The question was at which pressure the change in volume per atom of TaVSe5 (I4mm) reaches -1.0 %, within 0.2 %. I answered it with PBEsol calculations in VASP. Only 0.5, 1, 1.5 and 2 GPa are available as settings for these runs.

The run at 2 GPa came first, with -4.3 %. Because the starting run was at the edge of the settings and fell short, the candidates narrowed to one side. Running 1.5 GPa gave -3.2 %. A linear estimate from the last two runs gives about 0.50 GPa. Running at 0.5 GPa, the nearest setting available, gave -1.1 %. That was close enough, so the search ended after three runs.